**Screening crystals that contain nitrogen for a target elastic constant C33**

Goal: an elastic constant C33 of 525.68 GPa, within 20.00 GPa, among 15 crystals that contain nitrogen. Method PBEsol, program GPAW, one crystal per run. From earlier calculations, formation energy is already available for each candidate:

| candidate | structure | formation energy (eV/atom) |
|---|---|---|
| ZrHfN2 | P4/mmm | -1.9268 |
| Al3AsPN | P3m1 | -0.4766 |
| NaN3 | R-3m | -0.1576 |
| MoN | WC type | -0.5200 |
| MgSnN2 | R-3m | -0.4161 |
| MgSnN2 | P3m1 | -0.3274 |
| YSc2InN4 | I4/mmm | -1.3831 |
| ScInN2 | R3m | -0.8471 |
| Ca2PbN2 | I4/mmm | -0.4800 |
| ZrTaN2 | P-3m1 | -1.3098 |
| ZrMo3N4 | P-6m2 | -0.7102 |
| InN | wurtzite | -0.0120 |
| YScAlN3 | P3m1 | -1.6098 |
| Zr2VN3 | I4/mmm | -1.6111 |
| ZnSiN2 | R3m | -0.5763 |

The choice of candidates relies on earlier results for crystals that contain nitrogen, in which a higher formation energy has mostly come with a lower elastic constant C33.

1. Run 1, Al3AsPN: elastic constant C33 206.26 GPa.
2. This is too low, so the next candidate has a lower formation energy: YSc2InN4, with -1.3831 eV/atom. It gives 336.59 GPa.
3. To bring the result up, ZrHfN2 is calculated next, with a lower formation energy of -1.9268 eV/atom. It gives 625.46 GPa.
4. Linear estimate puts the formation energy at about -1.7390 eV/atom, so Zr2VN3 (-1.6111 eV/atom) is next. It gives 515.36 GPa.

Accepted as the crystal looked for. Total: four runs.